Which of 11 films that contain phosphorus has an electron affinity of 4.082 eV, within 0.040 eV? To answer this, the electron affinity is calculated with LDA in GPAW for one candidate after another. The structures used here come from an earlier relaxation with PBEsol.

Earlier calculations give the band gap of each candidate, as listed below.

```json
[
  {"candidate": "Ga3AsP2(010)", "crystal structure": "Cm", "film": "11.7 Å", "band gap (eV)": 0.94},
  {"candidate": "BeSnP2(110)", "crystal structure": "–", "film": "10 Å, P at the surface", "band gap (eV)": 0.37},
  {"candidate": "Ga2AsP(11-20)", "crystal structure": "P3m1", "film": "5.9 Å", "band gap (eV)": 0.85},
  {"candidate": "Al2GaP3(010)", "crystal structure": "Imm2", "film": "17.4 Å", "band gap (eV)": 1.08},
  {"candidate": "AlGaInP3(010)", "crystal structure": "Imm2", "film": "7.9 Å", "band gap (eV)": 1.11},
  {"candidate": "Al3SbAsP(010)", "crystal structure": "Cm", "film": "6.1 Å", "band gap (eV)": 0.17},
  {"candidate": "Al3AsP2(11-20)", "crystal structure": "P3m1", "film": "3.9 Å", "band gap (eV)": 2.06},
  {"candidate": "BaSrPI(11-20)", "crystal structure": "R3m", "film": "6.9 Å", "band gap (eV)": 0.60},
  {"candidate": "InP(110)", "crystal structure": "zinc blende", "film": "8.3 Å", "band gap (eV)": 1.28},
  {"candidate": "AlGaSbP(11-20)", "crystal structure": "P3m1", "film": "6.1 Å", "band gap (eV)": 0.35},
  {"candidate": "Al2GaP2N(100)", "crystal structure": "Imm2", "film": "3.6 Å", "band gap (eV)": 1.19}
]
```

In earlier results for films that contain phosphorus, the band gap and the electron affinity mostly move in opposite directions, so that a larger band gap tends to mean a smaller electron affinity. The candidates are picked with this in mind. We start with Al3SbAsP(010), which gives 5.300 eV. The result is above the target. We therefore move to a crystal with a larger band gap, namely Al2GaP3(010) (1.08 eV), which gives 4.530 eV. That is too high. A candidate with a larger band gap is needed, so InP(110) (1.28 eV) comes next and gives 4.075 eV. That value is close enough to 4.082 eV, so this crystal is the one sought, found after three runs.